We ask which of 9 crystals of space group R-3m has a mean nearest-neighbour distance of 2.347 Å, within 0.030 Å. We compute the mean nearest-neighbour distance for one candidate at a time with PBE in VASP. We list the candidates together with their known mean atomic masses.

```
candidate	mean atomic mass (u)
NaCrO2	27
InP3	52
YSc2Al2N5	30
TiGe	60
HgPbTe2	166
Mn2CdFe4Ge	65
Sc4InN5	36
LiGaTe2	83
Hf2W2C3	109
```

Among crystals of space group R-3m, those with a higher mean atomic mass mostly have a larger mean nearest-neighbour distance, according to earlier results. The search uses this trend.

The first candidate is Sc4InN5. Its mean nearest-neighbour distance comes out as 2.268 Å. The result is too low. We therefore pick a crystal with a higher mean atomic mass: InP3, at 52 u. It gives 2.331 Å. The target, 2.347 Å, is thus met by this crystal. In total the search took two runs.